# Which of the crystals of the CdI2 type meets the density target

The question is which of 15 crystals of the CdI2 type reaches a density of 2.931 g/cm³, within 0.400 g/cm³. Candidates are calculated one after another using SevenNet-0 in SevenNet. For guidance, the known mean atomic mass of all candidates:

| candidate | mean atomic mass (u) |
|---|---|
| BaGe2 | 94.20 |
| Ti2Se | 58.23 |
| Ga2Cu | 67.66 |
| Al2Cu | 39.17 |
| Ta2C | 124.64 |
| Nb2C | 65.94 |
| CoNi2 | 58.77 |
| Al2Ni | 37.55 |
| Co2Ni | 58.85 |
| Sc2C | 33.97 |
| Ti2S | 42.60 |
| Al2Ru | 51.68 |
| Ti2O | 37.24 |
| Ti2N | 36.58 |
| CoIr2 | 147.79 |

Guide for the choice: in earlier results for crystals of the CdI2 type, mean atomic mass and density mostly rise together, a higher mean atomic mass with a higher density.

A first calculation for Ta2C gives 14.753 g/cm³.

That is too high, so the next candidate should have a lower mean atomic mass: Sc2C, with 33.97 u, which gives 3.138 g/cm³.

Close enough to 2.931 g/cm³, so this crystal is the one looked for.